### Finding the thickness of a film with (0001) faces that gives ScAu3 (P6_3/mmc) a chosen surface energy

The surface energy of ScAu3 (P6_3/mmc) is to be brought to 1.024 J/m², within 0.006 J/m², by a suitable choice of thickness of a film with (0001) faces. The calculations use PBE in Quantum ESPRESSO. Calculations can be run only at the settings 4.8, 7.2, 9.6 and 12 Å, so the answer has to be taken from among these values.

The first run, at 4.8 Å, gives 0.884 J/m². The search began at the edge of the available settings, where the result came out too low. This leaves one direction open, and the run with 7.2 Å gives 1.026 J/m². This meets the target of 1.024 J/m² within the tolerance, and no further runs are needed.